Strain along [010] under uniaxial stress as a means of setting the volume per atom of AlGaInN3 (Cc)

The aim is to determine the strain along [010] under uniaxial stress for which AlGaInN3 (Cc) attains a volume per atom of 12.708 Å³, within a tolerance of 0.007 Å³. The calculations are carried out in Quantum ESPRESSO with PBE. Calculations are available only at the following settings: -0.8, 0, +0.8 and +1.6 %.

The first run, at 0 %, gives 12.613 Å³. So far the result is too low. It is known that stretching a crystal usually gives it more volume. The search therefore moves to +1.6 %, which yields 12.711 Å³. This value meets the target of 12.708 Å³ within the tolerance, which concludes the search. By interpolation between the results, the setting for exactly 12.708 Å³ is estimated at about +1.551 %.